Finding the strain along [1-100] under uniaxial stress that gives MgCd4Te5 (R3m) a target volume per atom

For MgCd4Te5 (R3m), the goal is a volume per atom of 34.078 Å³ within 0.010 Å³, and PBEsol calculations in the unnamed code are used to find the strain along [1-100] under uniaxial stress that achieves it. Because the runs could be performed only at 0, +0.75, +1.5 and +2.25 %, the search for the wanted value is restricted to these settings.

A first calculation at 0 % gives 34.001 Å³. The value so far was too low. Because stretching a crystal usually gives it more volume, the next run used +0.75 %, which gave 34.080 Å³.

The value is therefore acceptable, and the search concludes after two runs in total. Interpolated between the calculated settings, the point giving exactly 34.078 Å³ lies at about +0.731 %.